**Screening crystals that contain phosphorus by estimated Vickers hardness**

The task is to find, among 16 crystals that contain phosphorus, a crystal whose estimated Vickers hardness is 4.6 GPa within 0.3 GPa. Each candidate is calculated in turn with PET-OMat-S, using UPET.

The bulk modulus of every candidate is already known from earlier calculations. The table lists these values.

<table>
<tr><th>candidate</th><th>bulk modulus (GPa)</th></tr>
<tr><td>Ga4Sb2AsP (P-42m)</td><td>53</td></tr>
<tr><td>Ga4SbAsP2 (Cm)</td><td>60</td></tr>
<tr><td>Al6P5N (P31m)</td><td>92</td></tr>
<tr><td>Al4Sb2AsP (Fmm2)</td><td>60</td></tr>
<tr><td>AlB4P5 (Cm)</td><td>127</td></tr>
<tr><td>Al4SbAsP2 (Pmm2)</td><td>68</td></tr>
<tr><td>Al4AsP3 (P3m1)</td><td>77</td></tr>
<tr><td>Ga2InP3 (Imm2)</td><td>69</td></tr>
<tr><td>In6PN5 (P3m1)</td><td>102</td></tr>
<tr><td>Al2Ga2SbAsP2 (P-4)</td><td>65</td></tr>
<tr><td>Al4As3P (Cm)</td><td>69</td></tr>
<tr><td>GaBP2 (P3m1)</td><td>102</td></tr>
<tr><td>Al3Ga3As5P (P3m1)</td><td>65</td></tr>
<tr><td>Ga4Sb3P (P-43m)</td><td>50</td></tr>
<tr><td>Al6As5P (Cm)</td><td>70</td></tr>
<tr><td>Al3GaSb3P (R3m)</td><td>54</td></tr>
</table>

Earlier results hold a useful trend for crystals that contain phosphorus. Their estimated Vickers hardnesses mostly rise with their bulk moduli, so a higher bulk modulus points to a higher estimated Vickers hardness, and this guides the choice.

1. For the first candidate, GaBP2, the result is 11.2 GPa.
2. The result is too high. With a lower bulk modulus of 53 GPa, Ga4Sb2AsP is next and gives 5.2 GPa.
3. Too high, so we move to a lower bulk modulus. For Ga4Sb3P, with 50 GPa, the result is 4.6 GPa.

After three runs, Ga4Sb3P gives 4.6 GPa and meets the target.